This search covers 14 sheets that contain tellurium. The target is an electron affinity of 4.119 eV, within 0.040 eV, calculated with PBEsol+D3(BJ) in GPAW for one candidate at a time. The crystal structures had been relaxed beforehand with a different method, PBE+D3(BJ).

The table below lists the band gap for each candidate, taken from earlier calculations.

| candidate | form | band gap (eV) |
|---|---|---|
| GaTe | 4 layers | 0.370 |
| BiSb3Te6 | 2 layers | 0.385 |
| Bi2Sb4Te3Se6 | single layer | 0.838 |
| Bi2Sb2Te3S3 | single layer | 0.750 |
| Bi3SbTe6 | single layer | 0.863 |
| Sb2Te2O | single layer | 0.927 |
| Bi4Sb2Te9 | 2 layers | 0.499 |
| BiSbTe3 | 3 layers | 0.362 |
| Bi2TeSe2 | 3 layers | 0.617 |
| GaTeCl | 3 layers | 2.195 |
| Sb2Te2Se | 3 layers | 0.221 |
| Ga3Te2Se | 2 layers | 1.244 |
| TeO2 | single layer | 2.482 |
| InTe | 2 layers | 0.902 |

Within sheets that contain tellurium, earlier data show that crystals with a larger band gap mostly have a smaller electron affinity. This is used to direct the search.

The calculation for Bi2Sb4Te3Se6, the first candidate, gives an electron affinity of 4.525 eV. The result exceeds the target, so the search turns to a larger band gap. With Ga3Te2Se, whose band gap is 1.244 eV, the value is 3.827 eV. By a linear estimate from the last two results, the target corresponds to a band gap of about 1.074 eV. The nearest remaining candidate is Sb2Te2O, at 0.927 eV. It gives 3.541 eV. The result for Sb2Te2O moved away from the target, contrary to the rule of thumb. The band gap therefore does not decide the matter alone. The search continues. As the value is below the target, Bi3SbTe6 is tried next, having a smaller band gap (0.863 eV). It yields 4.385 eV. The value lies above the target. The next candidate has a larger band gap: InTe, at 0.902 eV, which gives 4.132 eV. This lies within the tolerance of the target, and the crystal is the one looked for. The search ends after five runs.